Task: find the biaxial strain in the (001) plane at which the minimum direct gap of GaInP2 (P-4m2) reaches 0.93 eV, within 0.01 eV. Each trial is a PBE calculation in FLEUR MaX-R8.1. Before these calculations, the structures had been relaxed with another method, PBEsol. You may choose from -2, -1, 0, +1 and +2 %, and no other settings are possible.

A first calculation at 0 % yields 0.99 eV. The value is too high. One run alone does not tell the direction, so we try -2 % next and get 1.06 eV. A straight line through the last two runs reaches the target at about +1.7 %. The nearest available setting is +2 %, which gives 0.90 eV. The last two runs, joined by a straight line, point to about +1.2 %. At +1 %, the nearest setting available, the result is 0.95 eV. In the end, neither +1 % nor +2 % gives a result within the tolerance, although 0.93 eV lies between their results and the two settings are neighbours. The closer one is +1 %, at 0.95 eV. A straight line through both results hits the target near +1.4 %.